A prescribed volume per atom for Ni3SeO6 (R3) and the biaxial strain in the (10-10) plane required to reach it

For Ni3SeO6 (R3), the biaxial strain in the (10-10) plane is sought at which the volume per atom amounts to 9.63 Å³, with a tolerance of 0.01 Å³. Calculations with PBEsol in the unnamed plane-wave code serve to find it. The settings open to calculation are restricted to -0.5, 0, +0.5 and +1 %.

The search is begun at 0 %, where 9.58 Å³ is obtained.

The value obtained so far is too low. Since stretching a crystal usually gives it more volume, the next run is made at +0.5 %, which gives 9.63 Å³.

This value lies within the tolerance of the target, so the search is concluded after two runs.